Finding the biaxial strain in the (010) plane that gives Sn3Sb2Te6 (C2/m) a target density

Calculations with PBEsol in Quantum ESPRESSO are used to find out at which biaxial strain in the (010) plane the density of Sn3Sb2Te6 (C2/m) equals 6.513 g/cm³, to within 0.009 g/cm³. Calculations are possible at 0, +0.5, +1 and +1.5 %. Settings in between these values are not covered.

At +1.5 %, the first calculation gives 6.338 g/cm³. Because stretching a crystal usually lowers its density, and the value so far is too low, the workflow moves to +1 %. This run gives 6.395 g/cm³.

The last two results define a straight line that reaches the target at about -0.04 %. Since the closest setting available is 0 %, the next run uses it and gives 6.513 g/cm³. This value matches 6.513 g/cm³ within the tolerance, which ends the search.

For reference, the following table gives each run in sequence, as it was performed.

```
strain (%)  density (g/cm³)
1.5                   6.338
1                     6.395
0                     6.513
```